Which of 15 films with (100) faces that contain silicon has a work function of 3.47 eV, within 0.06 eV? The candidates are calculated one by one with PBEsol in VASP. The table below gives, for each candidate, the mean nearest-neighbour distance from earlier calculations.

| candidate | crystal structure | film | mean nearest-neighbour distance (Å) |
|---|---|---|---|
| BaSi(100) | – | 7 Å, Ba at the surface | 2.8724 |
| PtSi(100) | Pnma | 13.9 Å | 2.3960 |
| W2MoSi6(100) | C2/m | 3.9 Å | 2.4392 |
| LaYNi4Si4(100) | – | 8 Å, Y at the surface | 2.3746 |
| ZrTi2Si3(100) | – | 11 Å, Zr at the surface | 2.6469 |
| HfCoNiSi2(100) | I-4m2 | 7.4 Å | 2.2979 |
| TiTaNi2Si4(100) | – | 8 Å, Ta at the surface | 2.3845 |
| ZrCo2Si2(100) | I4/mmm | 5.6 Å | 2.3163 |
| TiCoSi(100) | Pnma | 9.1 Å | 2.3158 |
| TaWSi4(100) | Cmmm | 6.9 Å | 2.5667 |
| TiNiSiGe(100) | Pmn2_1 | 7.7 Å | 2.4053 |
| ZrCuSi2(100) | P4/nmm | 7.3 Å | 2.4448 |
| HfMoSi(100) | Pnma | 10.4 Å | 2.5488 |
| TiTaSi3Ge(100) | C2 | 4.2 Å | 2.5556 |
| TiTaSi2(100) | Immm | 5.3 Å | 2.5626 |

Among films with (100) faces that contain silicon, a larger mean nearest-neighbour distance has mostly gone with a smaller work function in earlier results, and the search makes use of this. For TaWSi4(100), the first candidate, the calculated work function is 4.32 eV. This is too high, so a crystal with a larger mean nearest-neighbour distance is taken next: BaSi(100), whose mean nearest-neighbour distance is 2.8724 Å. It gives 3.09 eV. The result lies below the target. Moving to a smaller mean nearest-neighbour distance, the next candidate is ZrTi2Si3(100), at 2.6469 Å, and it gives 3.51 eV. This crystal is the one looked for, and no further candidates need to be examined.